**Screening crystals that contain titanium for a target density**

We look among 13 crystals that contain titanium for one with a density of 3.495 g/cm³, within 0.200 g/cm³. The density is calculated for one candidate at a time, with PET-OMAD-S in UPET. The known mean atomic masses of the candidates are as follows.

| candidate | mean atomic mass (u) |
|---|---|
| Zr3Ti2Si3 (P6_3/mcm) | 56.71 |
| ZrHfTi2N2 (Amm2) | 65.58 |
| TiSn (NiAs type) | 83.29 |
| Ti3Ta2NbC6 (P2/m) | 55.87 |
| TiSnSe4 (Imma) | 80.41 |
| TiGe2O6 (C2) | 32.12 |
| TiTaWC (P-6m2) | 106.17 |
| TiWSi2C4 (P3m1) | 41.99 |
| MgTiB4 (Pmmm) | 19.24 |
| ZrTi2N3 (P-3m1) | 38.16 |
| Ti3Nb (I4/mmm) | 59.13 |
| HfTi2Ta2Si5 (R3m) | 77.65 |
| ScTi6V (P-6m2) | 47.89 |

For crystals that contain titanium, mean atomic mass and density mostly rise together in earlier results. A higher mean atomic mass therefore suggests a higher density. The search begins with Ti3Ta2NbC6, which gives 8.889 g/cm³. Since the value is too high, we try MgTiB4. Its mean atomic mass of 19.24 u is lower. The result is 3.609 g/cm³. The result is close enough to 3.495 g/cm³, so this is the crystal looked for.